## On the biaxial strain in the (001) plane needed for a given volume per atom in SrTiO3 (cubic perovskite)

At which biaxial strain in the (001) plane does the volume per atom of SrTiO3 (cubic perovskite) reach 12.409 Å³, within 0.040 Å³? Calculations with r2SCAN in VASP answer this. Runs could be performed at 0, +1, +2 and +3 % and at no other settings.

The search begins at +1 %, which gives 12.165 Å³. The value so far was too low. Since stretching a crystal usually gives it more volume, the next run moved to +3 %, which gave 12.517 Å³. On a straight line through the two latest results, the target falls at about +2.4 %, and the run at +2 %, the nearest available setting, gives 12.338 Å³. For the neighbouring settings +2 % and +3 %, the results fall on either side of 12.409 Å³ and both lie outside the tolerance. +2 % is the closer, with 12.338 Å³. A straight line between the two results meets the target at about +2.4 %.